At what number of layers does the mean nearest-neighbour distance of SnO (Pmn2_1) reach 2.1521 Å, to within 0.0004 Å? We answer this with calculations using CHGNet 0.3.0+D3(BJ) in the chgnet package. Only the settings 1, 2, 3 and 4 layers can be computed. Intermediate values are not available.

The first run, at 4 layers, gives 2.1546 Å. The opening run, at an extreme setting, gave too high a value. That leaves settings on a single side. Next is 2 layers, with a result of 2.1521 Å. The target is reached at 2 layers, where the value is 2.1521 Å, after two runs.